For Ru (hcp), the volume per atom is to be brought to 14.35 Å³ within 0.06 Å³ by choosing the isotropic strain. Runs use r2SCAN in the unnamed code. The choice is restricted to 0, +0.5, +1, +1.5, +2, +2.5 and +3 %.

A first run is made at +1.5 %. It gives 14.12 Å³.
+3 % is tried next because the value so far is too low and a stretched lattice has more volume per atom. The result is 14.75 Å³.
A straight line through the last two runs reaches the target at about +2.05 %. The nearest available setting, +2 %, gives 14.33 Å³.
That is within the tolerance, so the search ends here.